Which of 8 films that contain sodium reaches an ionisation energy of 5.745 eV, within 0.100 eV? We answer by computing candidates in turn with PBE0@PBE in GPAW. The geometries come from an earlier relaxation with r2SCAN. The following table lists the band gap of every candidate from earlier calculations.

```
candidate       crystal structure    film  band gap (eV)
NaCl(001)               rock salt  14.0 Å           7.16
NaSnP(11-20)               P6_3mc   3.9 Å           2.07
NaIO4(001)                 I4_1/a   5.9 Å           5.40
NaNO2(010)                   Imm2  10.8 Å           4.72
Na3BrCl2(110)              I4/mmm   5.7 Å           6.74
NaNbO3(11-20)                 R3c   5.5 Å           5.90
NaInSe2(11-20)               R-3m   6.0 Å           2.54
Na2PtH6(110)                Fm-3m  10.2 Å           5.40
```

Previous results on films that contain sodium indicate that the ionisation energy is mostly higher where the band gap is larger. The search relies on this trend. Our first candidate, Na2PtH6(110), yields 7.350 eV. The value lies above the target, so we move to a smaller band gap. NaInSe2(11-20) has 2.54 eV and gives 5.719 eV. This crystal is therefore the one sought, and the search ends.